## The volume per atom of Si5GeN8 (Pm) as a function of biaxial strain in the (001) plane

We want to find the biaxial strain in the (001) plane at which the volume per atom of Si5GeN8 (Pm) comes to 11.464 Å³, to within 0.020 Å³, and use GFN1-xTB calculations in tblite for this purpose. Runs exist for -2.4, -1.6, -0.8 and 0 % and for no other settings, so the question has to be answered on this grid.

A first calculation at 0 % yields 11.564 Å³. As stretching a crystal usually gives it more volume, and the present value is too high, the search moves towards −1.6 %. With this setting we obtain 11.349 Å³.

The linear estimate from the last two runs is about −0.74 %. The nearest available setting is −0.8 %, and there the value is 11.456 Å³. Since this lies within the tolerance, no further runs are needed. In total the search took three runs.